The question here is at which pressure the lattice parameter c of MnFeNi6 (P4/mmm) reaches 13.857 Å, within 0.008 Å. Calculations with PBEsol in VASP answer it. One thing to be aware of is that the setting cannot be varied freely. Runs are possible at 0, 2, 4 and 8 GPa and at no other values.

At 0 GPa, the starting point, the result is 14.029 Å. The current result is too high, and pressure usually shortens the lattice parameters. Putting those two together, the next setting to try was 2 GPa. It gave 13.984 Å. The last two points, joined by a straight line, hit the target at about 7.6 GPa. The nearest setting to that is 8 GPa, which comes out at 13.859 Å. This is close enough to the target of 13.857 Å, and the search ends after three runs.